Finding the share of As replaced by Sb that gives In2AsP (P3m1) the wanted bulk modulus

This page tracks a search: what share of As replaced by Sb brings the bulk modulus of In2AsP (P3m1) to 45.17 GPa, to within 0.70 GPa? The calculations use SevenNet-0 in SevenNet 0.13.0. Only 0, 33.3, 66.7 and 100 % are available as settings for the runs.

At 0 %, the first calculation yields 51.27 GPa. Our first run sits at an extreme setting, and its value comes out too high. Only settings on one side remain, so we try 66.7 % next, which gives 40.63 GPa.

A straight line through the last two points meets the target at roughly 38 %. At 33.3 %, the nearest setting, we get 45.35 GPa. That is within the tolerance, so no further runs are needed.